The target is a c-axis product of resistivity and mean free path of 3.257 ×10⁻¹⁶ Ω m² for Rh (fcc), to within 0.010 ×10⁻¹⁶ Ω m². Runs with LDA (VWN) in FLEUR at different values of the biaxial strain in the (001) plane are used to locate it. The crystal structures used here had been relaxed beforehand with PBEsol. The calculations are restricted to the following settings: -1.5, -0.75, +0.75 and +1.5 %.

The first run, at +1.5 %, gives 3.308 ×10⁻¹⁶ Ω m².

Since the value from the first run is too high and that run already used the end of the range, every remaining candidate lies on one side. The next candidate, -0.75 %, gives 3.143 ×10⁻¹⁶ Ω m².

Drawing a straight line through the two most recent points gives roughly +0.80 % for the target. The closest setting we can use is +0.75 %, and it yields 3.255 ×10⁻¹⁶ Ω m².

This lies within the tolerance, which completes the search.